Among 15 crystals that contain calcium, the workflow seeks one with a density of states near the Fermi level within 0.030 states/eV per atom of 0.687 states/eV per atom, calculating the density of states near the Fermi level with PBE in CP2K for one candidate at a time.

From earlier calculations, the candidates have the following values of volume per atom:

```
candidate   structure  volume per atom (Å³)
CaNiBN         P4/nmm                  12.0
Ca2InAg          Amm2                  29.2
CaLaTi2O6       Fm-3m                  12.1
Ca4InBi          P4mm                  34.6
CaZn2Ga2       P4/nmm                  19.7
CaRu2PbO6        Imm2                  12.4
Ca2MgCuPd        Imm2                  23.2
CaScAgN2          R3m                  15.5
Ca4SnBi          P4mm                  34.5
CaZrSi2Pb2       Imm2                  26.1
Ca2TiSbO6      P4/mmm                  13.3
Ca2ZnPt          Amm2                  24.9
SrCaCu2Se4     P4/mmm                  24.5
NaCaO2         P4/mmm                  14.1
CaAl2GaAs        P3m1                  22.3
```

In earlier results on crystals that contain calcium, volumes per atom and densities of states near the Fermi level mostly rise together, a larger volume per atom going with a higher density of states near the Fermi level. The search relies on this.

Run 1: Ca2TiSbO6, giving 0.098 states/eV per atom. Since the value is too low, the next candidate is CaZrSi2Pb2, whose volume per atom is larger (26.1 Å³). Result: 0.586 states/eV per atom. The last two results give a linear estimate of about 28.7 Å³ for the volume per atom, so Ca2InAg, at 29.2 Å³, is next. It gives 0.842 states/eV per atom. After three runs, the search stops with no crystal found. The results and the guiding rule place the required volume per atom between 26.1 Å³ and 29.2 Å³. None of the remaining candidates lies there, and the nearest value obtained is 0.586 states/eV per atom, for CaZrSi2Pb2.